The question for ZnTe (zinc blende) is at which pressure its band gap reaches 2.44 eV, within 0.02 eV. We answer it with G0W0@PBE calculations in VASP 6.6.1. Structural relaxation was done separately and earlier, with PBEsol. Keep in mind that the calculations can only be done at 0, 1.5, 3 and 4.5 GPa.

At 0 GPa, the first result is 2.27 eV.

Run one was already at the end of the range, and the value was too low. That leaves one direction to go, so the next run used 3 GPa. Result: 2.57 eV.

From the last two runs, a linear estimate lands at about 1.7 GPa. The closest setting we can use is 1.5 GPa. Result: 2.43 eV.

That result is within the tolerance, which wraps up the search after three runs.